**Looking among crystals of space group R-3m for a given bulk modulus**

To find a crystal with a bulk modulus of 57.14 GPa, within 7.00 GPa, among 10 crystals of space group R-3m, we calculate the bulk modulus of the candidates one by one, with MACE-MPA-0 in MACE 0.3.16. From earlier calculations we already know the mean nearest-neighbour distance of every candidate. They are collected here.

| candidate | mean nearest-neighbour distance (Å) |
|---|---|
| Zr5SnN8 | 2.139 |
| In2SbP | 2.856 |
| ScAlN2 | 2.127 |
| Mn2CdFe4Pb | 2.653 |
| YSc2Al2N5 | 2.184 |
| SrCaCl4 | 2.940 |
| CoPt | 2.662 |
| FeCoSi4 | 2.330 |
| TiTaN2 | 2.147 |
| Co3Cu3Sn2 | 2.543 |

In earlier results for crystals of space group R-3m, the mean nearest-neighbour distance and the bulk modulus mostly move in opposite directions: a larger mean nearest-neighbour distance tends to come with a lower bulk modulus. This informs which candidate we take.

The first candidate is Zr5SnN8, and its bulk modulus comes out as 153.67 GPa.

Too high. The next candidate, Co3Cu3Sn2, has a larger mean nearest-neighbour distance of 2.543 Å and gives 149.44 GPa.

That is too high, so we turn to a crystal with a larger mean nearest-neighbour distance: SrCaCl4, whose mean nearest-neighbour distance is 2.940 Å. It gives 39.48 GPa.

A straight line through the last two results puts the target at a mean nearest-neighbour distance of about 2.876 Å. Of the remaining candidates, In2SbP comes nearest (2.856 Å), and it gives 54.82 GPa.

This is the crystal we were looking for, and the search ends here.